The aim is to identify, among 11 crystals of space group P-4m2, one with a minimum optical phonon frequency of 175.60 cm⁻¹ (within 5.00 cm⁻¹), calculating candidates one after another with PET-MAD-S 1.6 in UPET 0.3.1.

Earlier calculations provide the bulk modulus of each candidate, as given in the table below.

```
candidate   bulk modulus (GPa)
CsZrCuN2                  74.8
Zn6Te5S                   50.4
GaAlAs2                   66.6
Al4Sb3As                  54.3
Al4As3P                   70.3
TiSiC2                   189.5
ZrTiPd2Sn2               118.9
Ga2SbP                    60.9
NaHfCuN2                  72.5
YGaN2                    139.9
Ba2Hf2H3N3               105.1
```

Since, for crystals of space group P-4m2, a higher bulk modulus has mostly been found together with a higher minimum optical phonon frequency, this trend served as a guide for the choice. The search opens with Ba2Hf2H3N3, whose minimum optical phonon frequency comes out at 81.15 cm⁻¹. Below target. Next is TiSiC2, chosen for its higher bulk modulus (189.5 GPa), with the result 294.46 cm⁻¹. Next, YGaN2 is chosen, since its bulk modulus of 139.9 GPa lies nearest to 142.5 GPa, where a straight line through the last two results meets the target. It gives 178.02 cm⁻¹. Because this result lies within the tolerance, this crystal is the one sought, identified after three runs.